The target is a band gap of 3.08 eV within 0.10 eV. Candidates are 12 crystals of three elements, calculated successively with PBEsol in Quantum ESPRESSO.

The formation energy of each candidate is known from earlier calculations, as listed below.

| candidate | structure | formation energy (eV/atom) |
|---|---|---|
| Mg4OF6 | P4_2/nmc | −3.329 |
| Pb7TeSe6 | C2/m | −0.511 |
| MnFeB2 | Pmc2_1 | −0.506 |
| TaAlO4 | P-4m2 | −2.813 |
| CrIn2O6 | P-31m | −1.403 |
| Sc7GaN8 | Pmm2 | −1.565 |
| ZnCuS4 | P2_1/c | −0.312 |
| Mg5TeS4 | R3m | −1.263 |
| Al2PbC2 | P-3m1 | 0.374 |
| V2PSe | P-6m2 | −0.771 |
| Hg2P3Cl | C2/c | −0.240 |
| Ge5Se4O | I4/mmm | −0.245 |

Guided by earlier results, in which crystals of three elements with a higher formation energy mostly show a smaller band gap, the search proceeds accordingly. The first candidate, V2PSe, gives 0.00 eV. Too low. A lower formation energy is needed, so TaAlO4 (formation energy −2.813 eV/atom) is calculated, giving 3.05 eV. The search stops here: this is the crystal sought.